Which of 12 crystals that contain gallium has a band gap of 1.710 eV, to within 0.080 eV? To answer this, the band gap is calculated for one candidate at a time, with r2SCAN in the unnamed code.

The following table shows the mean nearest-neighbour distance of the candidates, as found in earlier calculations.

```
candidate           mean nearest-neighbour distance (Å)
GaCuHg2Se4 (I-4)                                   2.48
Ga2AsP (R-3m)                                      2.58
Mn5Al4Ga (P4/mmm)                                  2.62
HfGaNi (P-62m)                                     2.55
Ga2InN3 (P-3m1)                                    2.16
Al2GaAs3 (P3m1)                                    2.46
Ga3AlN4 (R-3m)                                     2.08
LiGaS2 (I-42d)                                     2.32
Al4GaAsP4 (R3m)                                    2.38
Al2Ga3InP6 (P1)                                    2.37
Ca2GaAgSe4 (I-42m)                                 2.56
AlGa4Sb5 (R3m)                                     2.66
```

Since earlier results for crystals that contain gallium show the band gap mostly to be smaller when the mean nearest-neighbour distance is larger, the candidates are chosen with this in mind. First, Al2GaAs3 is calculated, giving 1.602 eV. The result is below the target. We therefore move to a smaller mean nearest-neighbour distance and take Al4GaAsP4 (2.38 Å), which gives 1.741 eV. Since this agrees with 1.710 eV, the crystal sought has been found, after two runs.